The goal is a mean nearest-neighbour distance of 1.884 Å for Al8C3N4 (R-3m), give or take 0.001 Å. The question is what pressure gets there. We use PBEsol calculations in Quantum ESPRESSO to find out. Runs were possible at a fixed set of settings only. These were 0, 2.5, 5 and 10 GPa.

At 2.5 GPa, the calculation gives 1.881 Å.

The current value is too low. Here the physics helps, since pressure usually brings the atoms closer together. The next setting is therefore 0 GPa. It gives 1.888 Å. No setting hits the target. 0 GPa and 2.5 GPa sit next to each other, and their results bracket 1.884 Å. Both miss by more than the tolerance allows. 2.5 GPa comes closest, at 1.881 Å. Drawing a straight line between them puts the target near 1.4 GPa.